### Target Debye temperature for ZnTe (zinc blende): search over share of Zn replaced by Hg

Calculations with PBEsol in Quantum ESPRESSO are used to determine the share of Zn replaced by Hg at which the Debye temperature of ZnTe (zinc blende) equals 138.14 K, within 4.00 K. Runs can be performed at 0, 25, 50, 75 and 100 %, and at no other setting.

At 75 %, the first run yields 150.17 K. Being too high, and with the direction not yet known from one run, the result calls for a second run at 25 %. This gives 193.86 K. The linear estimate from the last two runs is about 89 %. The run is made at 100 %, the nearest available setting, and gives 135.99 K. This meets the target within the tolerance. In total, three runs were needed.